The question here is which biaxial strain in the (001) plane brings the volume per atom of BaCo2CN (Fmmm) to 16.248 Å³, within 0.060 Å³. I ran PBEsol in VASP to find it. The available runs cover -3, -1.5, 0, +1.5 and +3 % and nothing in between.

My first calculation is at +1.5 %. It gives 16.897 Å³.

At this point the value was too high, and it is known that stretching a crystal usually gives it more volume. Following that, I tried -1.5 %, which gave 16.259 Å³. That is within the tolerance, so I ended the search here after two runs.